**Search among crystals of space group I-4m2 for a target shear modulus**

The question was which of 15 crystals of space group I-4m2 had a shear modulus of 46.43 GPa, within 3.00 GPa. It was answered by SevenNet-l3i5 calculations in SevenNet, one candidate after another.

The volume per atom of each candidate was known from earlier calculations and is listed below.

| candidate | volume per atom (Å³) |
|---|---|
| CdHg2Te2Se | 34.702 |
| AlGa2As3 | 23.818 |
| GdPdRuSi2 | 17.055 |
| BaCoCuAs2 | 20.613 |
| AlGa2Sb3 | 29.747 |
| MgHg2Te2Se | 34.107 |
| Ce2SiSnO8 | 14.300 |
| YSc2Ga2N5 | 14.178 |
| Zn5TeS4 | 21.988 |
| ZrHf2TiN4 | 11.416 |
| FeCoB2 | 7.950 |
| AlGa2P3 | 20.804 |
| AlGa2N3 | 11.361 |
| ZrHfGe2O8 | 12.005 |
| LaTaGe2O8 | 12.969 |

Candidates were chosen using a trend seen in earlier results for crystals of space group I-4m2, where a larger volume per atom mostly came with a lower shear modulus.

1. The search began with CdHg2Te2Se, whose shear modulus came out as 12.32 GPa.
2. Since the value was too low, AlGa2As3 was calculated next, as its volume per atom of 23.818 Å³ was smaller. The result was 29.51 GPa.
3. From the last two results, a straight line pointed to a volume per atom of about 13.105 Å³. The remaining crystal closest to this was LaTaGe2O8, with 12.969 Å³. Its result was 58.39 GPa.
4. The straight line through the two latest results met the target at a volume per atom of about 17.462 Å³, and GdPdRuSi2, at 17.055 Å³, was the nearest candidate left. It gave 44.46 GPa.

This crystal satisfied the target within the tolerance, and no further candidates were checked.